This section searches 10 point defects in crystals that contain hafnium for a maximum gap near the Fermi level of 0.9 eV within 0.2 eV, calculating one candidate at a time with r2SCAN+rVV10 in the unnamed plane-wave code. The distance to the site's neighbours of each candidate is known from earlier calculations and is listed in the following table.

| candidate | crystal structure | defect | mean distance to neighbours (Å) |
|---|---|---|---|
| SrHfO3 | I4/mcm | Zr-doped, cell of 40 atoms | 2.084 |
| HfCu2Se3 | C2/m | P-doped, cell of 24 atoms | 2.523 |
| HfSe2 | CdI2 type | 11.1% Te | 2.758 |
| BaHfN2 | P4/nmm | Ti-doped, cell of 32 atoms | 2.058 |
| ZrHf3O8 | P-4m2 | 16.7% Si | 1.668 |
| HfS3 | P2_1/m | Si-doped, cell of 32 atoms | 2.780 |
| HfSiO4 | I4_1/amd | Ru-doped, cell of 48 atoms | 2.208 |
| Na2HfZnO4 | C2/m | 16.7% La | 2.349 |
| HfO2 | P4_2/nmc | Te-doped, cell of 48 atoms | 2.151 |
| Ba3HfTi2O9 | Pmm2 | Sr-doped, cell of 30 atoms | 2.852 |

The selection relies on a trend found earlier for point defects in crystals that contain hafnium: a larger distance to the site's neighbours mostly accompanies a smaller maximum gap near the Fermi level. The search begins with Na2HfZnO4 with 16.7% La. Its maximum gap near the Fermi level is 3.6 eV. Since the value is too high, the search moves to a larger distance to the site's neighbours and takes Si-doped HfS3 (2.780 Å), which yields 0.4 eV. A linear estimate from the last two results puts the target near a distance to the site's neighbours of 2.713 Å. The closest remaining candidate is HfSe2 with 11.1% Te, with 2.758 Å, which yields 1.0 eV. The crystal thus meets the target of 0.9 eV, and no further candidate is examined.